The transverse speed of sound was to come to 2.74 km/s, within 0.09 km/s, for one of 14 crystals of four elements. The candidates were calculated singly with SevenNet-l3i5 in SevenNet.

Earlier calculations had already given the mean nearest-neighbour distance of every candidate. These values are listed below.

```
candidate	structure	mean nearest-neighbour distance (Å)
Sr2HfRuO6	C2/m	2.13
Ba2TiVO6	P4/mmm	2.17
Mg2Bi3SbO12	Cmm2	2.07
HfWCN	P3m1	2.20
TiGe4SnO12	C2	1.78
Ti3V3Al2C4	P3m1	2.17
Al3FeCo2Ni2	I4mm	2.46
La2HSe2F	P-6m2	2.65
EuAl9NiPd	P-6m2	2.56
Zr2HfSiO8	Pmmm	1.98
La2LuAlO6	R-3	2.06
LaLuAl2O6	Fm-3m	2.03
Cd6TeSe2S3	Cm	2.63
CdHgTeS	P3m1	2.65
```

The candidates were ordered using earlier results for crystals of four elements: in those, a larger mean nearest-neighbour distance mostly meant a lower transverse speed of sound. The calculation for La2HSe2F, taken first, gave 2.53 km/s. This was too low, so a crystal with a smaller mean nearest-neighbour distance came next: EuAl9NiPd, whose mean nearest-neighbour distance was 2.56 Å. It gave 2.38 km/s. Against the rule of thumb, EuAl9NiPd took the result further from the target. The mean nearest-neighbour distance was clearly not the only factor, and the search continued. Being too low, the result pointed to a smaller mean nearest-neighbour distance. HfWCN (2.20 Å) was calculated next and gave 2.69 km/s. That result was within the tolerance, and the search among the crystals ended with this one.